At what pressure does SiCO4 (Cmmm) have a density of 4.414 g/cm³, within 0.020 g/cm³? Calculations with PBEsol+D3(BJ)-ATM in the unnamed code answer this. Calculations are available only at the following settings: 0, 5, 10, 15 and 20 GPa.

At 10 GPa, the starting point, the result is 4.243 g/cm³.

So far the result is too low, and pressure raises the density. The search therefore moves to 20 GPa, which gives 4.421 g/cm³. With that, the result lies within the tolerance, and the search stops after two runs.